### Finding the biaxial strain in the (0001) plane that gives Mg2ZnO3 (P-3m1) a target minimum direct gap

At which biaxial strain in the (0001) plane does the minimum direct gap of Mg2ZnO3 (P-3m1) reach 3.057 eV, within 0.008 eV? We answer this with WC calculations in FLEUR MaX-R8.1. The structures used here had already been relaxed with another method, PBEsol. We can only run the calculation at the following settings: -0.75, 0, +0.75 and +1.5 %.

At +0.75 %, the starting point, the result is 3.113 eV.

Too high. With only one point we do not yet know which way to move, so we run at -0.75 % and get 3.218 eV.

A straight line through the last two runs reaches the target at about +1.55 %. The nearest setting available is +1.5 %, and it gives 3.057 eV.

That is within the tolerance, and the search ends here.